**Selecting among crystals of space group P3m1 by their band gap**

Using GLLB-SC in GPAW, we went through 8 crystals of space group P3m1 one candidate at a time, looking for one with a band gap of 2.51 eV, within 0.07 eV. All structures were taken from an earlier relaxation with r2SCAN.

The mean atomic mass of each candidate is already available, as the following table shows.

```
candidate,mean atomic mass (u)
AlInAs2,72.9
Zn5SnTe6,100.9
Mg5HgS6,42.9
BeCd2Se3,78.5
Al2InAs3,65.6
Zn3HgSe4,89.1
ZnHgSeS,94.3
Zn5CdS6,52.6
```

For crystals of space group P3m1, earlier results indicate that the band gap is mostly smaller where the mean atomic mass is higher. We rely on this when choosing candidates. We begin with Zn3HgSe4, whose band gap comes out at 0.85 eV. This is too low, so we turn to a crystal with a lower mean atomic mass: Zn5CdS6, whose mean atomic mass is 52.6 u. It gives 2.97 eV. A straight line through the last two results puts the target at a mean atomic mass of about 60.5 u. Of the candidates left, Al2InAs3 comes nearest, with 65.6 u, and it gives 1.74 eV. Our results, together with the rule that guided the search, narrow the mean atomic mass of the wanted crystal to a window from 52.6 u to 65.6 u. No untried candidate lies in that window, so the search ends here after three runs. The closest result was 2.97 eV for Zn5CdS6.